### A crystal with the wanted change in volume per atom among gold-doped crystals that contain platinum

Goal: find which of 11 gold-doped crystals that contain platinum has a change in volume per atom of 0.49 %, within 0.02 %. We calculate the change in volume per atom one candidate at a time with PBE in Quantum ESPRESSO. The distances to the site's neighbours of the candidates come from earlier calculations and are listed below.

```
candidate	crystal structure	defect	mean distance to neighbours (Å)
Hf2NiPtGe2	P-4m2	Au-doped, cell of 24 atoms	2.704
BaPtSi	P2_13	Au-doped, cell of 24 atoms	2.502
PdPt3Si4	Pm	Au-doped, cell of 32 atoms	2.744
Pt2Rh	CdI2 type	Au-doped, +1.5% biaxial strain in the (0001) plane, cell of 27 atoms	2.815
TiPtGe	half-Heusler	Au-doped, cell of 24 atoms	2.644
PtSb	NiAs type	Au-doped, cell of 32 atoms	2.858
PtIr3	Cmmm	Au-doped, cell of 32 atoms	2.781
PtBi2	P31m	Au-doped, cell of 27 atoms	2.959
Pt	fcc	Au-doped, cell of 27 atoms	2.818
Na2Pt	Cmcm	Au-doped, +1.5% biaxial strain in the (10-10) plane, cell of 24 atoms	3.213
TiPtSi	half-Heusler	Au-doped, cell of 24 atoms	2.602
```

Earlier results for gold-doped crystals that contain platinum show that those with a larger distance to the site's neighbours mostly have a smaller change in volume per atom. This guides the choice of candidates.

We begin the search at Au-doped Hf2NiPtGe2, which yields 2.48 %. Too high. We pick Au-doped Na2Pt with a larger distance to the site's neighbours of 3.213 Å and obtain 0.48 %. This crystal fits 0.49 %, so the search closes after two runs.